**Density of states near the Fermi level across crystals that contain hydrogen and the search for a target value**

Which of these 15 crystals that contain hydrogen has a density of states near the Fermi level of 0.48 states/eV per atom, within 0.02 states/eV per atom? To find out, I calculate the density of states near the Fermi level for one candidate at a time with rev-vdW-DF2 in VASP 6.6.1.

Earlier calculations give the volume per atom for every candidate, as follows:

| candidate | volume per atom (Å³) |
|---|---|
| FeAgH4 (Cmmm) | 8.328 |
| CoGeH3 (Cmcm) | 8.980 |
| GeH4 (Cmcm) | 8.851 |
| WPH (P-6m2) | 11.317 |
| LiFeH4 (Cmmm) | 7.457 |
| NiSiH6 (P4/mmm) | 8.456 |
| HS (zinc blende) | 10.612 |
| TiH2 (I4/mmm) | 7.103 |
| CdHgH2F2 (Cmmm) | 14.248 |
| NaFeH4 (Cmmm) | 9.334 |
| GeH4 (Pmma) | 13.472 |
| HS (rock salt) | 9.635 |
| MgFeSn2H6 (Amm2) | 11.349 |
| BaGa2H2 (P-3m1) | 17.253 |
| TlAuH4 (Cmmm) | 13.250 |

The choice was guided by earlier results for crystals that contain hydrogen, where those with a larger volume per atom mostly had a lower density of states near the Fermi level.

The first candidate was BaGa2H2, with a density of states near the Fermi level of 0.05 states/eV per atom. Too low, so the search moved to a smaller volume per atom. The next candidate, HS (rock salt) with 9.635 Å³, gave 0.47 states/eV per atom. Since that is close enough to 0.48 states/eV per atom, this crystal is the one the search was meant to find, and the search ends after two runs.